# Screening films with (100) faces that contain oxygen for a target electron affinity

The search covers 11 films with (100) faces that contain oxygen. The target is an electron affinity of 7.23 eV with a tolerance of 0.10 eV, and each candidate is calculated singly with PBE in Quantum ESPRESSO.

The band gap of every candidate is known from earlier calculations. The following table collects these values.

```
candidate       crystal structure                     film  band gap (eV)
SnO2(100)                  rutile                    9.7 Å           1.42
VAlO4(100)                  I-4m2                    3.7 Å           2.79
GeSnO4(100)                  Cmmm                    9.8 Å           0.55
Sr2HfSnO6(100)               I4/m                   11.5 Å           2.67
Sr2TiSnO6(100)               I4/m                    8.5 Å           2.37
MgSiO3(100)                  C2/m                   15.6 Å           3.21
Ga3InO6(100)                    –  12 Å, In at the surface           2.06
BaSrZr2O6(100)              I-42m                    5.9 Å           3.55
MgSb2O6(100)             P4_2/mnm                    7.1 Å           1.69
NbVO5(100)                 Pmn2_1                    5.6 Å           2.25
SrSnO3(100)                  Pnma                    8.7 Å           1.36
```

Among films with (100) faces that contain oxygen, a larger band gap mostly goes with a smaller value of the electron affinity, according to earlier results. The search uses this relation.

For the first candidate, SrSnO3(100), the electron affinity is 4.64 eV. The value falls short of the target, so the search moves to a smaller band gap. The next candidate, GeSnO4(100), has 0.55 eV. It yields 7.17 eV. With this result the sought crystal is found. The search is complete.